Screening crystals of four elements for a wanted value of the minimum direct gap

The task is to find, among 14 crystals of four elements, one with a minimum direct gap of 5.49 eV ± 0.10 eV. Candidates are calculated one after another with HSE06 in the unnamed plane-wave code. Structural relaxation was not part of these runs. It had been done before, with r2SCAN.

The table gives the known mean atomic mass of all candidates.

```
candidate    structure  mean atomic mass (u)
Mg2SiSnO6           R3                    29
Ti2SiGeO8         Immm                    27
TaVMoO8             Cm                    41
SrCdSn2P4          I-4                    70
Ba2HfTiO6       P4/mmm                    60
AlAgHg2Te4       I-42m                   131
Mg2BeCd2Te5        R3m                    92
ZnAu2GeS4        I-42m                    83
SnPb3Te2S2      P4/mmm                   132
LiGa2CuTe4       I-42m                    90
AlGa2In2P5       I-4m2                    55
Ba2HfTiO6         P4mm                    60
Li2BeSnS4          I-4                    34
Zn2CdHgS4          R3m                    72
```

Among crystals of four elements, a higher mean atomic mass has mostly gone together with a smaller minimum direct gap in earlier results. The search uses this as a guide.

1. The first candidate is Ba2HfTiO6 (P4mm), with a minimum direct gap of 4.10 eV.
2. The result lies below the target, which points to a lower mean atomic mass. The next candidate is Mg2SiSnO6, with 29 u, and it gives 5.53 eV.

The result matches the target of 5.49 eV within the tolerance, and this crystal is the one sought. The search ends after two runs.